This search looks for a crystal with a formation energy of -0.570 eV/atom, within 0.020 eV/atom, among 8 crystals of space group I4/mmm that contain antimony. Each candidate is calculated separately with PBE as implemented in GPAW. For each candidate, the volume per atom from earlier calculations is given in the following table.

```
candidate  volume per atom (Å³)
LuZrSb                     24.4
Sb2TeS2                    25.8
K5Sr2Sb3                   42.5
YPt2Sb2                    23.1
Ti2Sb                      18.9
Ba2Sb                      44.1
Ga3SbS4                    20.3
Sr4Sb2O                    31.1
```

Earlier results for crystals of space group I4/mmm that contain antimony show that those with a larger volume per atom mostly have a lower formation energy. This guides the choice of candidates.

Starting with Sr4Sb2O, the calculated formation energy is -1.571 eV/atom.

With the value too low, the next choice is Ga3SbS4, whose volume per atom of 20.3 Å³ is smaller. The calculation gives -0.294 eV/atom.

A linear estimate from the last two results puts the target near a volume per atom of 22.6 Å³. The nearest remaining candidate is YPt2Sb2 (23.1 Å³), which yields -0.556 eV/atom.

The value is within the tolerance of the target, so this is the crystal that was looked for, and three runs were needed.